The question is at which biaxial strain in the (001) plane the mean nearest-neighbour distance of Co3Ni3Sn4S4 (Cm) reaches 2.3157 Å, within 0.0004 Å. I answered it with PET-OMat-S calculations in UPET 0.3.1. Only -1.6, -0.8, 0, +0.8 and +1.6 % are available as settings for the runs, so intermediate values can't be checked directly.

At 0 %, the first calculation comes out at 2.3132 Å. The value so far is too low. Since stretching a crystal usually moves its atoms apart, the next setting to try is +1.6 %, which gave 2.3157 Å. That sits within the tolerance of the target, so no further runs are needed. Total: two runs.